Among 10 crystals that contain magnesium, the one with a minimum direct gap of 0.41 eV, within 0.09 eV, is sought. Candidates are calculated one after another with PBE, using SIESTA 5.4.2.

The table below lists the volume per atom of each candidate as obtained in earlier calculations.

| candidate | volume per atom (Å³) |
|---|---|
| LuMgScO4 (I4mm) | 11.629 |
| Mg3CdSe2S2 (Cmm2) | 25.930 |
| MgNb2SnO8 (Amm2) | 14.183 |
| MgCdGe2O4 (Pm) | 14.956 |
| SrMg2Bi2 (P-3m1) | 32.961 |
| Mg2Zn2Te3Se (Pmm2) | 30.106 |
| MgCdSeS (Pmm2) | 26.871 |
| MgZn2GeO4 (P-42m) | 13.492 |
| MgCdSe2 (R-3m) | 22.527 |
| MgHfO3 (R32) | 11.860 |

Previous results for crystals that contain magnesium show volume per atom and minimum direct gap varying in opposite directions in most cases, those with a larger volume per atom having a smaller minimum direct gap. This was used to direct the search.

MgCdGe2O4 is calculated first and gives 1.55 eV. Since the result is too high, MgCdSe2 is chosen next for its larger volume per atom of 22.527 Å³. Its calculated value is 0.85 eV. A linear estimate based on the two most recent results suggests a volume per atom near 27.286 Å³. Calculated next is MgCdSeS, the nearest remaining at 26.871 Å³, giving 1.62 eV. For MgCdSeS, the value departs from the target against the expected trend. This shows that other factors besides the volume per atom play a part. The search continues. Since the result is too high, SrMg2Bi2 is chosen next for its larger volume per atom of 32.961 Å³. Its calculated value is 0.42 eV. Its value lies within the tolerance, and it is thus the crystal sought.